Matching a target Grüneisen parameter across crystals with the zinc-blende structure

We search 10 crystals with the zinc-blende structure for a Grüneisen parameter of 0.47 within 0.01, calculating each candidate separately with PBEsol in VASP.

The table below shows the shear modulus of each candidate, as found in earlier calculations.

\begin{tabular}{lr}
\hline
candidate & shear modulus (GPa) \\
\hline
SiSn & 38.23 \\
MgTe & 11.65 \\
BSb & 85.83 \\
TiN & 85.09 \\
BP & 163.56 \\
BN & 388.48 \\
BAs & 127.79 \\
CdTe & 14.16 \\
AlN & 119.53 \\
MgSe & 15.07 \\
\hline
\end{tabular}

In earlier results, crystals with the zinc-blende structure whose shear modulus is higher mostly show a Grüneisen parameter that is larger. The choice of candidates relies on this.

We start with BSb, whose Grüneisen parameter comes out as 0.84. The result exceeds the target. We pick MgTe, with a lower shear modulus of 11.65 GPa, and obtain 0.36. A straight line through the last two results puts the target at a shear modulus of about 28.65 GPa. Among the remaining candidates, SiSn comes nearest (38.23 GPa), and it gives 0.59. A linear estimate from the last two results places the target near a shear modulus of 24.36 GPa. The closest remaining candidate is MgSe, at 15.07 GPa, which yields 0.47. This crystal reaches the target of 0.47 within the tolerance, and the search stops.